At which biaxial strain in the (0001) plane does the density of states near the Fermi level of Ta3AlC2 (P6_3/mmc) reach 0.275 states/eV per atom, within 0.006 states/eV per atom? We answer this with PBEsol calculations in Quantum ESPRESSO 7.5. In this exercise, calculations are limited to 0, +1.2, +2.4 and +3.6 %.

Starting at 0 %, we obtain 0.193 states/eV per atom.

Our first run sat at the end of the range of settings, and its value came out too low. Only settings on one side remain, so we try +2.4 % next, which gives 0.273 states/eV per atom. That is close enough to the target of 0.275 states/eV per atom, and we stop after two runs.